Task: pick out, from 8 crystals of three elements, one with a band gap of 4.97 eV (within 0.20 eV). The band gap comes from optPBE-vdW runs in VASP 6.6.1, one crystal per run. The calculations used structures already relaxed with a different method, HSE06.

The table below gives the known mean atomic mass of each candidate.

| candidate | structure | mean atomic mass (u) |
|---|---|---|
| GeCO4 | I-4 | 25 |
| Cd5S4O | I-4m2 | 71 |
| GeSnO4 | I-4 | 43 |
| SiGeO4 | I-4 | 27 |
| Ti3Pb2O8 | C2/m | 53 |
| TiGeO4 | I-4 | 31 |
| Ba2Sn3O8 | C2/m | 58 |
| MgZn2N2 | P-3m1 | 37 |

Earlier results for crystals of three elements show a pattern. Those with a higher mean atomic mass mostly have a smaller band gap. This guides our choice.

The first candidate is Cd5S4O. Its band gap comes out at 0.70 eV. That is too low. So we pick a crystal with a lower mean atomic mass: TiGeO4, whose mean atomic mass is 31 u. It gives 4.36 eV. A lower mean atomic mass should bring the value up. So we try GeCO4, at 25 u. The result is 4.88 eV. That matches 4.97 eV. The search ends after three runs.